A crystal with the wanted bulk modulus among crystals that contain silver

Which of 13 crystals that contain silver has a bulk modulus of 49.57 GPa, to within 2.00 GPa? I answer it with SevenNet-l3i5+D3(BJ) in SevenNet 0.13.0, one candidate after another.

Here is the mean nearest-neighbour distance for each candidate, as known from earlier calculations.

| candidate | structure | mean nearest-neighbour distance (Å) |
|---|---|---|
| Na3Ag2Cl5 | C2/m | 2.769 |
| InCdAgSe3 | Cm | 2.604 |
| LaAgTeO | P3m1 | 2.439 |
| GaAgTe2 | I-42d | 2.669 |
| Zn2AlAgS4 | I-42m | 2.308 |
| Na6AgAuO2 | Fm-3m | 2.485 |
| Cr2CuAgO4 | C2/m | 1.955 |
| Zn2AlAgS2O2 | Fmm2 | 2.045 |
| RbY2AgF8 | P2/m | 2.300 |
| InCdAgSe3 | Cc | 2.602 |
| K2AgAuO4 | P-1 | 2.173 |
| CuAgI2 | P3m1 | 2.643 |
| LiTaNbAgO6 | R3 | 1.992 |

I let earlier results for crystals that contain silver guide the choice. In those, the bulk modulus is mostly lower where the mean nearest-neighbour distance is larger.

First comes GaAgTe2. Its bulk modulus is 43.89 GPa. The result falls short, so a crystal with a smaller mean nearest-neighbour distance comes next. For InCdAgSe3 (Cm) (2.604 Å) I get 49.05 GPa. That is within the tolerance, so this is the crystal the search was for.